## LiGaTe2 (I-42d): finding the pressure that gives a chosen bulk modulus

I looked for the pressure at which the bulk modulus of LiGaTe2 (I-42d) hits 33.78 GPa (tolerance 0.40 GPa), using PBEsol in VASP 6.6.1. Runs are only available at 0, 0.5, 1 and 2 GPa.

First run at 0 GPa, result 29.53 GPa. The value from the first run, at the edge of the available settings, is too low. That leaves one direction only, and 0.5 GPa gives 31.65 GPa. The last two runs, joined by a straight line, put the target near 1.00 GPa. The closest available, 1 GPa, gives 33.89 GPa. That meets the target of 33.78 GPa within the tolerance, so no further runs are needed.